Finding the biaxial strain in the (010) plane at which BaSn2PbS4 (C2/m) reaches a target band gap

The task is set for BaSn2PbS4 (C2/m). At which biaxial strain in the (010) plane does its band gap come to 0.827 eV, within 0.006 eV? Calculations with PBEsol in VASP 6.6.1 are used to answer this. The runs are limited to 0, +0.5, +1 and +1.5 %.

The search is started at +1 %. The result is 0.798 eV.

The value is too low. Which way to go cannot be told from one run. A second run at +1.5 % gives 0.825 eV.

The tolerance is met, so no further runs are needed.